# Setting the mean nearest-neighbour distance of Zr2N2O (I4/mmm) by share of Zr replaced by Ti

At what share of Zr replaced by Ti does the mean nearest-neighbour distance of Zr2N2O (I4/mmm) reach 1.8825 Å, within 0.0060 Å? Calculations with LDA in CP2K answer this. Only 0, 25, 50, 75 and 100 % are open to calculation.

A first calculation at 50 % gives 1.9112 Å.

That is too high. One run does not show which way to go, so we try 25 %. This gives 1.9452 Å.

A straight line through the last two runs reaches the target near 71 %. The nearest available setting is 75 %, which gives 1.8813 Å.

The target is 1.8825 Å, and this result lies within the tolerance. We stop here.